We look for the thickness of a film with (110) faces that brings the net spin moment per atom of Fe2Ni (I4/mmm) to 2.025 μB (tolerance 0.004 μB), calculating with PBE in VASP 6.6.1. Only a fixed set of settings can be run here: 3.5, 5.3, 7 and 8.8 Å.

We start at 8.8 Å and get 2.015 μB. We started at the end of the range, and the result came out too low. That leaves settings on one side only. Next is 5.3 Å, which gives 2.110 μB. With 5.3 Å and 8.8 Å on opposite sides of the target, the next run is at 7 Å, which gives 2.024 μB. This meets the target, and we stop.